One candidate at a time, the surface energy of 10 films that contain tin is calculated with SevenNet-l3i5 in SevenNet until one comes to 0.23 J/m², within 0.03 J/m².

Earlier calculations give the mean nearest-neighbour distance of each candidate:

| candidate | crystal structure | film | mean nearest-neighbour distance (Å) |
|---|---|---|---|
| ThCo2Sn2(100) | P4/nmm | 4.4 Å | 2.498 |
| NiSn(110) | Pnma | 9.6 Å | 2.570 |
| SnSe(110) | rock salt | 6.3 Å | 2.917 |
| MgSnBi2(11-20) | R3m | 7.3 Å | 2.895 |
| Si2GeSnC2(100) | Imm2 | 4.7 Å | 1.995 |
| CoCu3Sn4(10-10) | P-3m1 | 10.4 Å | 2.566 |
| Mg2Sn(111) | antifluorite | 3.9 Å | 2.876 |
| Ni3Sn(0001) | P6_3/mmc | 8.5 Å | 2.547 |
| HfSnO4(010) | P2_1/c | 7.2 Å | 2.025 |
| MgSnO3(0001) | R-3 | 18.8 Å | 2.040 |

Earlier results for films that contain tin show that those with a larger mean nearest-neighbour distance mostly have a lower surface energy. This guides the choice. The search starts with CoCu3Sn4(10-10), which gives 0.74 J/m². The value is above the target, so MgSnBi2(11-20) comes next. Its mean nearest-neighbour distance, 2.895 Å, is larger, and its result is 0.22 J/m². This is the crystal sought, and the search ends.